This memo tracks a search: for Mg3PbS4 (R3m), what pressure brings the density to 3.462 g/cm³ within 0.010 g/cm³? Each run uses MACE-MPA-0 in MACE 0.3.16. For this study, runs are limited to 0, 1, 2, 3 and 4 GPa, with nothing in between.

Starting point: 0 GPa, which gives 3.260 g/cm³. So far the result is too low. We know that pressure raises the density, so that points to 2 GPa as the next setting. It gives 3.396 g/cm³. From the last two runs, a linear estimate lands at about 3.0 GPa. The closest setting we can use is 3 GPa. Result: 3.459 g/cm³. Good enough: it is inside the tolerance band around 3.462 g/cm³, so no further runs are needed.